# Which of the crystals that contain indium has the wanted effective electron mass

Our goal is an effective electron mass of 0.238 mₑ, within 0.010 mₑ, among 11 crystals that contain indium. We run PBE in Quantum ESPRESSO 7.5 on one candidate at a time.

From earlier calculations we already know the band gap of every candidate. The values are collected here:

\begin{tabular}{lr}
\hline
candidate & band gap (eV) \\
\hline
In2O3 (C2/m) & 0.77 \\
AlGaInP3 (Imm2) & 1.35 \\
NaInO2 (R-3m) & 1.92 \\
YSc2Ga2InN6 (C2) & 1.71 \\
YAl2InO6 (R32) & 2.23 \\
YScIn2N4 (P1) & 0.75 \\
ScInN2 (P-1) & 1.22 \\
LuAlGaInO6 (Cm) & 2.27 \\
AlIn5P6 (Pm) & 0.74 \\
GaIn2P3 (C222\_1) & 0.72 \\
Sc2Al2InN5 (R-3m) & 0.92 \\
\hline
\end{tabular}

Within crystals that contain indium, earlier results link the two properties. Crystals with a larger band gap mostly have a larger effective electron mass, and we pick the next candidate with this in mind.

The search begins with YScIn2N4. Its effective electron mass is 0.121 mₑ. Too low. We pick AlGaInP3, whose band gap is larger at 1.35 eV, and obtain 0.128 mₑ. To bring the result up, we choose NaInO2, whose band gap of 1.92 eV is larger. Its result is 0.270 mₑ. The last two results give a linear estimate of about 1.79 eV for the band gap. Of the crystals still left, YSc2Ga2InN6 is closest at 1.71 eV. Its result is 0.215 mₑ. The search stops here with no hit. Judging from the results and the selection rule, the band gap of the wanted crystal should lie between 1.71 eV and 1.92 eV, and no candidate left on the list has a band gap in that window. For reference, the nearest value came from YSc2Ga2InN6: 0.215 mₑ.